We look for the biaxial strain in the (100) plane at which the volume per atom of Ba3ZrTi2O9 (Amm2) reaches 14.54 Å³ within 0.04 Å³, and answer this with PBE calculations in VASP. Calculations are possible at 0, +1, +2 and +3 % and at no intermediate or further settings.

The first run, at +2 %, gives 14.61 Å³. The value so far is too high. Since stretching a crystal usually gives it more volume, the next run moves to 0 %, which gives 14.23 Å³. The target lies between the results at 0 % and +2 %, so we try +1 %, which lies between them, and obtain 14.42 Å³. The target of 14.54 Å³ lies between the results for +1 % and +2 %, two neighbouring settings, but neither result falls within the tolerance. The closer of the two is +2 %, with 14.61 Å³. A straight line between both results reaches the target at about +1.6 %.